To find which of 11 crystals of 5 elements has a volume per atom of 28.033 Å³ within 0.700 Å³, I calculated the candidates one by one with PBE in CP2K 2026.2. Each candidate's mean atomic mass is known in advance, as shown in the table below.

```
candidate,structure,mean atomic mass (u)
TiAlRuBiO6,R3,48.09
Zr4HfTaNbN7,Cm,65.38
Ta2W2Mo2As5P,Cm,110.59
TiNbAl3IrRu4,Amm2,81.82
Lu2Ga2SbAsP2,Pmm2,93.50
Y3ScGaInN6,Cm,48.35
BaSrCuTeO2,P4/mmm,74.68
CaZrSnPbO6,F-43m,55.32
CaHf2ZnO4F4,Cm,50.20
Ti3CoPt2Si2Ge,Amm2,80.17
GeSnSb2Te3Se2,Cm,108.40
```

I picked the next candidate using a trend seen in earlier results for crystals of 5 elements, where those with a higher mean atomic mass mostly also have a larger volume per atom.

Starting with Y3ScGaInN6, I obtain 13.344 Å³.

The value is below the target. Moving to a higher mean atomic mass, I calculated GeSnSb2Te3Se2, whose mean atomic mass is 108.40 u, and found 31.809 Å³.

A straight line through the last two results puts the target at a mean atomic mass of about 96.12 u. Of the remaining candidates, Lu2Ga2SbAsP2 comes nearest (93.50 u), and it gives 28.194 Å³.

With this result, the crystal meets the target value 28.033 Å³, and no further candidates were needed.